This search looks for the biaxial strain in the (11-20) plane that brings the band gap of CaZnO2 (P3m1) to 2.087 eV, to within 0.004 eV, using r2SCAN calculations in the unnamed plane-wave code. The crystal structures were relaxed beforehand with a different method, LDA. Calculations can be performed at -4.5, -3, -1.5 and 0 % only.

The first run, at -1.5 %, gives 2.118 eV.

The result lies above the target. To find the direction, a second run at 0 % is needed, and it gives 2.148 eV.

The last two runs define a straight line that meets the target at about -3.0 %. The nearest possible setting, -3 %, yields 2.087 eV.

With this result inside the tolerance, the workflow finishes after three runs.